## How I found the share of F replaced by O for a chosen lattice parameter a in NaCoF4 (Cmmm)

Here the goal is a lattice parameter a of 6.831 Å for NaCoF4 (Cmmm), to within 0.006 Å, by adjusting the share of F replaced by O. I did the calculations with PET-OMat-S in UPET. Runs are only possible at 0, 6.25, 12.5 and 25 %, so I'll stick to those.

I started at 6.25 % and got 6.918 Å.

That is too high, and one run doesn't tell me which way to go, so I made a second run at 0 %. It gives 6.942 Å.

The straight line through the last two results hits the target around 28.9 %. The closest setting is 25 %, and that gives 6.832 Å.

Since this is within the tolerance, I ended the search here.